Which of 14 films with (11-20) faces has a surface energy of 0.486 J/m², within 0.050 J/m²? The surface energy is calculated with PET-OMAD-S+D3(BJ) in UPET 0.3.1, one candidate at a time.

The mean nearest-neighbour distance of the candidates, taken from earlier calculations, is listed below.

| candidate | crystal structure | film | mean nearest-neighbour distance (Å) |
|---|---|---|---|
| Al5AsP4(11-20) | R3m | 7.8 Å | 2.335 |
| GaInO3(11-20) | R3c | 7.9 Å | 1.949 |
| In2S3(11-20) | R-3 | 6.5 Å | 2.448 |
| Ga2BSbAs2(11-20) | P3m1 | 9.7 Å | 2.257 |
| Cd2PI(11-20) | P3m1 | 10.9 Å | 2.549 |
| ZnSiN2(11-20) | R3m | 4.6 Å | 1.739 |
| GaBPN(11-20) | R3m | 8.0 Å | 1.709 |
| Al2CS(11-20) | R3m | 6.9 Å | 1.986 |
| AlGaInP3(11-20) | P3m1 | 8.0 Å | 2.354 |
| Zn2SeS(11-20) | P3m1 | 3.9 Å | 2.275 |
| Cd5SeS4(11-20) | R3m | 4.2 Å | 2.455 |
| AlGaPN(11-20) | P3m1 | 5.2 Å | 1.978 |
| In2AsP(11-20) | R3m | 10.6 Å | 2.548 |
| MgTe(11-20) | wurtzite | 9.2 Å | 2.725 |

In earlier results for films with (11-20) faces, mean nearest-neighbour distance and surface energy mostly move in opposite directions, a larger mean nearest-neighbour distance coming with lower values of surface energy. The next candidate is chosen accordingly. For In2S3(11-20), the first candidate, the surface energy is 0.609 J/m². This is above the target. A candidate with a larger mean nearest-neighbour distance should help, and In2AsP(11-20) has one, at 2.548 Å. Its result is 0.851 J/m². The result for In2AsP(11-20) moved away from the target, against the rule of thumb, so the mean nearest-neighbour distance is not all that counts. The search goes on. To bring the value down, we select MgTe(11-20), whose mean nearest-neighbour distance of 2.725 Å is larger, and obtain 0.505 J/m². Being close enough to 0.486 J/m², this crystal ends the search.